**Selection by maximum zone-centre phonon frequency without LO shift from crystals of space group R3m that contain phosphorus**

Among 14 crystals of space group R3m that contain phosphorus, which one has a maximum zone-centre phonon frequency without LO shift of 699.46 cm⁻¹ to within 20.00 cm⁻¹? I find out by calculating candidates one by one with PET-OMat-S, in UPET 0.3.1. Earlier calculations give the following values of bulk modulus for the candidates.

| candidate | bulk modulus (GPa) |
|---|---|
| Al3GaInP5 | 75.55 |
| InBPN | 122.00 |
| AlGa4Sb3P2 | 52.87 |
| Al7As6P | 69.16 |
| ScAlP2 | 67.45 |
| Ga8SbAs2P5 | 64.12 |
| In5As2P3 | 53.24 |
| Ga5Sb3AsP | 50.77 |
| Al5SbAs3P | 64.42 |
| Al7As3P4 | 74.89 |
| Al8SbAs2P5 | 71.58 |
| GaIn2B2P5 | 79.46 |
| In8SbAs2P5 | 50.96 |
| Al3B2P5 | 99.70 |

In earlier results for crystals of space group R3m that contain phosphorus, crystals with a higher bulk modulus mostly had a higher maximum zone-centre phonon frequency without LO shift. I rely on this when picking the next candidate. A first calculation, for In8SbAs2P5, gives a maximum zone-centre phonon frequency without LO shift of 306.47 cm⁻¹. That is too low, so I turn to a crystal with a higher bulk modulus: Al3B2P5, whose bulk modulus is 99.70 GPa. It gives 706.28 cm⁻¹. The search is complete after two runs, since this is the crystal sought.